Which of 11 crystals of four elements has a Debye temperature of 110 K, within 20 K? Candidates are calculated one at a time with PBEsol in VASP 6.6.1. Previous calculations give these mean nearest-neighbour distances for the candidates.

```
candidate,structure,mean nearest-neighbour distance (Å)
Cs2CdPbI6,Fm-3m,3.2279
In4AsPN2,P-42m,2.3098
Ba2TiPbO6,Amm2,2.1277
Ti2TaC2N,P-3m1,2.1497
Hf2SiGeO8,Cmm2,1.8720
InAgTeSe,I2_12_12_1,2.6558
Ga4Sb2AsP,Cm,2.4599
Sr2TiMnO6,Fm-3m,2.0576
Li4PbSe2I2,P4/mmm,2.6600
AlGa2In2P5,R3m,2.3905
Y2Sc5GaN8,P4/mmm,2.2160
```

Guiding the choice: in earlier results for crystals of four elements, those with a larger mean nearest-neighbour distance mostly had a lower Debye temperature.

For Ga4Sb2AsP, the first candidate, the calculated Debye temperature is 305 K. Too high. Next is InAgTeSe, which has a larger mean nearest-neighbour distance (2.6558 Å), giving 166 K. A linear estimate from the last two results places the target near a mean nearest-neighbour distance of 2.7347 Å. The closest remaining candidate is Li4PbSe2I2 (2.6600 Å), which gives 176 K. So the rule of thumb fails for Li4PbSe2I2, whose result moved away from the target. Other factors besides mean nearest-neighbour distance are at work, and the search continues. With the value too high, Cs2CdPbI6 comes next for its larger mean nearest-neighbour distance of 3.2279 Å, and it gives 117 K. That matches the target within tolerance, and the search ends with this crystal.